The aim was to find the pressure that brings the mean nearest-neighbour distance of AlGa3O6 (Cm) to 1.839 Å, within 0.001 Å. The calculations used SevenNet-0 in SevenNet 0.13.0. The calculations are limited to 0, 2, 4 and 8 GPa.

We started at 8 GPa and obtained 1.828 Å. So far the result is too low. It is known that pressure usually brings the atoms closer together. The search therefore moves to 4 GPa. There the value is 1.839 Å. This meets the tolerance. In total, the search required two runs.